To find the strain along [1-100] under uniaxial stress at which Hf5CN4 (R-3m) attains a transverse strain of 0.42 %, within 0.04 %, we performed a series of PBE calculations with VASP. Since runs are possible only at -1.5, -0.75, +0.75 and +1.5 %, the answer is restricted to these values.

We began at -0.75 %, where the calculation yields 0.20 %. It is known that a crystal that is stretched in one direction usually shrinks across it. As the current result was too low, this pointed to -1.5 % as the next setting, and the run there gave 0.40 %. This value lies within the tolerance, so the search was complete after two runs.